For TiRuO4 (P2_1/c), the biaxial strain in the (010) plane is to be found at which the density comes to 6.277 g/cm³ ± 0.010 g/cm³. Each setting is calculated with PBEsol in VASP. Within this protocol, a run can be made at each of -3, -2, -1 and 0 %, and at no setting outside this list.

Run 1 is made at 0 %. It gives 6.207 g/cm³. The present result is too low, and stretching a crystal usually lowers its density. This points to -2 % as the next setting. There the value comes out at 6.337 g/cm³. From the last two results a linear estimate of -1.1 % follows. The nearest available setting to this is -1 %, which gives 6.271 g/cm³. With this the target of 6.277 g/cm³ is met within the tolerance, and the search is complete.